For AlGaInP3 (Cm), the strain along [010] under uniaxial stress giving a band gap of 1.473 eV within 0.010 eV is located with PBE calculations in GPAW. Runs are restricted to -4.5, -3, -1.5 and 0 %, and no other settings can be used.

Starting at 0 %, the result is 1.505 eV. The opening run at the outermost setting gave too high a value. The search was accordingly continued on the only side left, with -3 %, for which 1.411 eV was obtained. From a straight line through the last two results, the target is expected at about -1.0 %. The run at -1.5 %, the nearest possible, gives 1.474 eV. With this, 1.473 eV is matched within the tolerance after three runs, and the search is closed.